**Screening crystals of space group Fm-3m by longitudinal speed of sound**

The question is which of 9 crystals of space group Fm-3m has a longitudinal speed of sound of 6.274 km/s, within 0.030 km/s. The longitudinal speed of sound is calculated with SevenNet-l3i5 in SevenNet, one candidate at a time.

The mean atomic mass of every candidate is already known and is listed below.

| candidate | mean atomic mass (u) |
|---|---|
| Y6AlGaC2 | 65.4 |
| Ba2MgTeO6 | 52.3 |
| Ba2TiTaO6 | 59.9 |
| Ba2ScSnO6 | 53.4 |
| Ba2TiPbO6 | 62.6 |
| Ba2ZrPbO6 | 66.9 |
| Ba2ScZrO6 | 50.7 |
| Ca2TiMnO6 | 27.9 |
| Ba2HfPbO6 | 75.6 |

Within crystals of space group Fm-3m, previous results suggest that a higher mean atomic mass usually comes with a lower longitudinal speed of sound, so the mean atomic mass serves as a guide.

1. The first candidate is Ca2TiMnO6, with a calculated longitudinal speed of sound of 8.399 km/s.
2. Since the result lies above the target, the next candidate should have a higher mean atomic mass. The crystal Ba2TiTaO6, with 59.9 u, gives 5.864 km/s.
3. The last two results, taken on a straight line, point to a mean atomic mass of about 54.7 u, so Ba2ScSnO6 is chosen, whose mean atomic mass of 53.4 u is closest among those left. It gives 6.068 km/s.
4. A linear estimate through the previous two points places the target at a mean atomic mass near 46.8 u. Of the untried candidates, Ba2ScZrO6 with 50.7 u lies closest and comes out at 6.277 km/s.

The answer is therefore Ba2ScZrO6, with 6.277 km/s, found in four runs.